We look for the pressure that brings the lattice parameter c of Sc2O3 (R-3c) to 14.0038 Å. A deviation of 0.0100 Å is allowed. The method is PBEsol, in VASP. The choice of setting is limited to 0, 2, 4 and 6 GPa.

At 0 GPa, the first run gives 14.1533 Å. So far the value is too high. Since pressure usually shortens the lattice parameters, we move to 2 GPa. The result is 14.0802 Å. A straight line through the last two runs reaches the target at about 4.1 GPa. The nearest available setting is 4 GPa. It gives 14.0086 Å. This meets the target 14.0038 Å. No further runs are needed.